Adjusting pressure to reach a target mean nearest-neighbour distance for LiGaTe2 (I-42d)

At which pressure does the mean nearest-neighbour distance of LiGaTe2 (I-42d) come to 2.618 Å within 0.002 Å? This was determined from a series of LDA calculations performed with GPAW 26.7.0. Runs are available at 0, 0.5, 1 and 2 GPa and at no other settings.

Starting at 0.5 GPa, we obtain 2.608 Å.

The value obtained so far is too low. Since pressure usually brings the atoms closer together, the next run was made at 0 GPa, which gives 2.617 Å. With the target of 2.618 Å now matched within the tolerance, the search ends after two runs.